### A screen of crystals of space group R3m by elastic constant C13

Which of 8 crystals of space group R3m has an elastic constant C13 of 29 GPa, within 2 GPa? The elastic constant C13 is calculated for one candidate at a time. The calculations use PET-OMat-S in UPET.

Each candidate's mean nearest-neighbour distance comes from an earlier calculation. The table gathers these values.

| candidate | mean nearest-neighbour distance (Å) |
|---|---|
| SrTiNi2Sb2 | 2.56 |
| Al2Ni2Cu3 | 2.49 |
| Al4CdAs4S | 2.46 |
| TaVWC2 | 2.12 |
| CdRuP2 | 2.32 |
| MgRuAs2 | 2.41 |
| InCu2BiSb2 | 2.75 |
| In4AuSb5 | 2.82 |

For crystals of space group R3m, earlier results link two properties. When the mean nearest-neighbour distance is larger, the elastic constant C13 is mostly lower. The search follows this trend.

The first calculation is for SrTiNi2Sb2. It gives an elastic constant C13 of 42 GPa. That is too high. So the next crystal should have a larger mean nearest-neighbour distance. The choice is InCu2BiSb2, with a mean nearest-neighbour distance of 2.75 Å. It gives 44 GPa. InCu2BiSb2 shows the limits of the guide. Its result is further from the target. The mean nearest-neighbour distance does not explain everything. The search goes on. Since the value is above the target, a candidate with a larger mean nearest-neighbour distance follows: In4AuSb5, at 2.82 Å. Result: 30 GPa. This is the crystal we were looking for.